Our target is a formation energy of -1.7312 eV/atom, within 0.0300 eV/atom, among 9 crystals that contain germanium. The formation energy is calculated one crystal at a time with PBE in CP2K.

Here is the volume per atom for each candidate, taken from earlier calculations.

| candidate | structure | volume per atom (Å³) |
|---|---|---|
| Ga4GeO8 | C2/m | 11.5 |
| GePb2C | P-4m2 | 25.9 |
| Si4Ge | R-3m | 21.0 |
| Ge2Sn3 | P4/mbm | 25.5 |
| PtWGe2 | Heusler | 15.5 |
| Ti3WSi5Ge3 | P2 | 14.8 |
| LuNi2Ge2 | I4/mmm | 16.0 |
| RhGe | wurtzite | 21.1 |
| TiPdGe | P-62m | 16.0 |

The choice is guided by earlier results for crystals that contain germanium, in which those with a larger volume per atom mostly have a higher formation energy.

Our first calculation, for Si4Ge, gives 0.0149 eV/atom. Since the result is above the target, we pick Ga4GeO8, with a smaller volume per atom of 11.5 Å³. Result: -1.7311 eV/atom. Close enough to -1.7312 eV/atom. This crystal is the one we were after.